## Screening films that contain sulfur for a target electron affinity

The task was to identify which of 9 films that contain sulfur has an electron affinity of 4.18 eV within 0.07 eV. The electron affinity was computed successively for individual candidates with PBEsol in GPAW 26.7.0 with local orbitals. Structural relaxation had been carried out beforehand using r2SCAN.

Earlier calculations provide the band gap for all candidates, as summarised below.

```
candidate	crystal structure	film	band gap (eV)
Zn2BeS3(11-20)	P3m1	5.5 Å	2.613
HfTiS4(010)	Cmmm	8.4 Å	0.270
ZnGa2S4(101)	I-42m	9.3 Å	2.037
BaMoS4(001)	I4_1/a	8.1 Å	1.259
Cd2SeS(100)	Pmn2_1	6.3 Å	1.638
Cd3SeS2(010)	Imm2	12.6 Å	1.231
CdS(10-10)	wurtzite	10.7 Å	1.440
ZrHfS4(100)	I-4m2	10.1 Å	0.801
Pb3Se2S(11-20)	P-3m1	4.3 Å	1.550
```

The choice of candidates was guided by earlier results for films that contain sulfur, in which a larger band gap mostly goes with a smaller electron affinity.

The first candidate, ZrHfS4(100), gives an electron affinity of 5.29 eV. With the value above the target, the search moved to Cd2SeS(100), a crystal with a larger band gap (1.638 eV), which gives 4.16 eV. With the tolerance met, this crystal is identified as the one sought.